### The density across crystals that contain gold: looking for a given value

There are 10 crystals that contain gold to choose from. The target is a density of 5.719 g/cm³, with a tolerance of 0.300 g/cm³. The candidates are calculated one after another with PET-OMAD-S in UPET. The table below shows the known mean atomic mass of each candidate.

```
candidate,structure,mean atomic mass (u)
Y3Mg3Ag2Au,Amm2,84
AuRh,P4/nmm,150
CdAu3Pb,P3m1,182
AgAuHgSiS4,I-4,83
CaAuAs,half-Heusler,104
LaAl3Au,I4mm,83
Cs2Au2Br3Cl3,Fmm2,101
Mg3Au,P6_3/mmc,67
Na2AuSn,F-43m,90
LiZnAuSn,F-43m,97
```

We use a trend to guide the search. For crystals that contain gold, earlier results link a higher mean atomic mass to a higher density in most cases.

For the first run, I chose LiZnAuSn. Its calculated density is 9.433 g/cm³.

The last result is above the target. So I looked for a lower mean atomic mass. Mg3Au has a mean atomic mass of 67 u and gives 5.646 g/cm³.

The target of 5.719 g/cm³ is met within the tolerance. The search over crystals took two runs.